Goal: a maximum zone-centre phonon frequency without LO shift of 194 cm⁻¹, within 10 cm⁻¹, among 11 crystals of space group I4/mmm. The maximum zone-centre phonon frequency without LO shift comes from PBE calculations in CP2K, one candidate at a time.

The volume per atom of each candidate is known from earlier calculations and is listed below.

| candidate | volume per atom (Å³) |
|---|---|
| YSc2GaN4 | 12.1 |
| NbAl3 | 16.0 |
| CeCo2Si2 | 15.3 |
| WAs2 | 19.1 |
| TaAl3 | 15.9 |
| SrLi2Si2 | 21.2 |
| Sc2InN3 | 12.1 |
| VAl3 | 14.7 |
| YRu2Si2 | 16.8 |
| Sr2TiO4 | 14.1 |
| Zr2Ag | 21.6 |

Among crystals of space group I4/mmm, the volume per atom and the maximum zone-centre phonon frequency without LO shift have mostly moved in opposite directions in earlier results: where the volume per atom is larger, the maximum zone-centre phonon frequency without LO shift is usually lower. The search uses this as a guide.

The first candidate is NbAl3, and its maximum zone-centre phonon frequency without LO shift comes out as 350 cm⁻¹. The result is above the target. I turn to a crystal with a larger volume per atom, SrLi2Si2 (21.2 Å³), which gives 425 cm⁻¹. Against the tendency, SrLi2Si2 moved the value away from the target. Volume per atom is clearly not all that counts. I continue. Since the value is too high, a larger volume per atom is needed. Zr2Ag has 21.6 Å³ and gives 193 cm⁻¹. That matches the target of 194 cm⁻¹, and the search stops after three runs.